**Locating a target formation energy among crystals that contain copper**

Among 11 crystals that contain copper, one with a formation energy of −0.1812 eV/atom to within 0.0400 eV/atom is sought. Each candidate in turn is calculated with PBE in VASP 6.6.1. Previous calculations provide the mean nearest-neighbour distance for all candidates.

\begin{tabular}{lr}
\hline
candidate & mean nearest-neighbour distance (Å) \\
\hline
LaCuPCl (R3m) & 2.3206 \\
CuSe2 (Pnnm) & 2.4399 \\
Mn2ZnIn8Cu (P422) & 2.8108 \\
Cu5AuCl6 (R3) & 2.3301 \\
CuAg2Sn (Pmm2) & 2.8761 \\
NaGaCuS3 (Imm2) & 2.3792 \\
TiAlNiCu (P4mm) & 2.5444 \\
Cu2Ru3 (P-3m1) & 2.4376 \\
In2NiCuAg4 (Pmm2) & 2.8152 \\
CuRh2P2I2 (F-43m) & 2.4105 \\
BaSrCuWO6 (I-4) & 2.1054 \\
\hline
\end{tabular}

Previous results for crystals that contain copper show mean nearest-neighbour distance and formation energy rising mostly together, those with a larger mean nearest-neighbour distance having a higher formation energy. This guides the selection.

The calculation for the first candidate, CuSe2, yields −0.0919 eV/atom. To bring the value down, a crystal with a smaller mean nearest-neighbour distance is needed. CuRh2P2I2, with 2.4105 Å, gives −0.1660 eV/atom. With this result the search is complete after two runs, and this crystal is the one sought.